The Fermi velocity of TiTaC2 (P4/mmm) is to be brought to 7.09 ×10⁵ m/s, within 0.01 ×10⁵ m/s. The required pressure is found by runs with PBEsol, done in FLEUR. Calculations can be carried out at 0, 5, 10 and 15 GPa, and at no other settings.

First, 0 GPa is tried. It gives 7.00 ×10⁵ m/s.

Too low a value was returned by the first run. That run had been made at an extreme setting. For this reason the remaining candidates all lie on one side, and 10 GPa is taken next. The result is 7.13 ×10⁵ m/s.

A straight line through the last two results points to about 6.9 GPa. The closest available setting, 5 GPa, gives 7.07 ×10⁵ m/s.

No setting meets the tolerance. The target of 7.09 ×10⁵ m/s lies between the results of 5 GPa and 10 GPa, which are neighbours among the available settings. Neither result is close enough. The nearest is obtained with 5 GPa, at 7.07 ×10⁵ m/s. A straight line between the two results reaches the target at about 6.7 GPa.

The table below lists each run from the text above. The order is that in which the runs were made.

```
pressure (GPa),mean Fermi velocity (×10⁵ m/s)
0,7.00
10,7.13
5,7.07
```